The question is at what biaxial strain in the (0001) plane the band gap of HfS2 (CdI2 type) equals 0.77 eV, give or take 0.01 eV. Each run is a PBE+D3(BJ) calculation in VASP 6.6.1. Only a fixed set of settings can be run here: -1.5, 0, +1.5 and +3 %.

Run one is at 0 % and yields 0.86 eV. That is too high. One run alone does not tell which way to go, so the next is at −1.5 %. It gives 0.77 eV. Good enough. The search is finished.